PBEsol calculations in VASP locate the share of Se replaced by S that gives GaAgHg2Se4 (I-42m) a mean nearest-neighbour distance of 2.4262 Å, within 0.0060 Å. The setup permits calculations at 0, 25, 50, 75 and 100 % and at no other settings.

Starting at 25 %, the result is 2.4380 Å.

That is too high, and one run does not show which way to go, so the second run uses 75 %. It gives 2.3956 Å.

The straight line through the two latest runs hits the target at about 39 %. We take 50 %, the nearest setting, and obtain 2.4231 Å.

The result lies within the tolerance, which ends the search after three runs.